# Reaching a chosen minimum direct gap in La3Al3N2O6 (Cm) by adjusting strain along [010] under uniaxial stress

We want to find the strain along [010] under uniaxial stress at which La3Al3N2O6 (Cm) attains a minimum direct gap of 2.46 eV, to within 0.01 eV. This is done with a series of calculations using PBEsol+D3 in SIESTA 5.4.2. Before these calculations, the crystal structures had been relaxed with a different method, namely PBEsol. For this question we are restricted to runs at -3, -1.5, 0, +1.5 and +3 %.

We begin at +3 %, where the calculation yields 2.40 eV. An extreme setting was used for the first run, and the value it produced is too low. This leaves settings on one side only, and the natural next step is 0 %. That run gives 2.51 eV.

Drawing a straight line through the two latest results, we expect the target near +1.4 %. We therefore run at +1.5 %, the closest setting available, and obtain 2.46 eV. This meets the target of 2.46 eV within the tolerance, and so the search is finished.

All of the calculations mentioned above appear in the table below, listed in the order in which they were run.

| strain (%) | minimum direct gap (eV) |
|---|---|
| 3 | 2.40 |
| 0 | 2.51 |
| 1.5 | 2.46 |